This study seeks the share of Ga replaced by In that brings the band gap of GaAlN2 (P3m1) to 2.140 eV, within 0.090 eV, by means of PBE+D3 calculations with Quantum ESPRESSO. The available runs are restricted to settings of 0, 33.3, 66.7 and 100 %.

The search starts at 66.7 % and returns 1.504 eV.

This value is too low, and since a single run does not indicate the direction of change, a second run is made at 0 %. It gives 2.823 eV.

A straight line through the last two runs reaches the target at approximately 35 %. The nearest available setting, 33.3 %, gives 2.123 eV.

This value lies within the tolerance, and the search therefore ends after three runs.